This section locates, by PBE calculations in VASP, the biaxial strain in the (010) plane for which the volume per atom of Ag5PS4Cl2 (Amm2) equals 21.93 Å³ within 0.04 Å³. Calculations are available only at -1.6, -0.8, 0, +0.8 and +1.6 %.

At +1.6 %, the first calculation yields 22.55 Å³. The value so far is too high. Since stretching a crystal usually gives it more volume, the next run used 0 %, which gave 22.15 Å³.

A straight line through the last two runs reaches the target at about -0.88 %. The nearest available setting, -0.8 %, gives 21.95 Å³. The result meets the target of 21.93 Å³ within the tolerance, ending the search after three runs.

The runs described above are listed below in the order in which they were made.

| strain (%) | volume per atom (Å³) |
|---|---|
| 1.6 | 22.55 |
| 0 | 22.15 |
| -0.8 | 21.95 |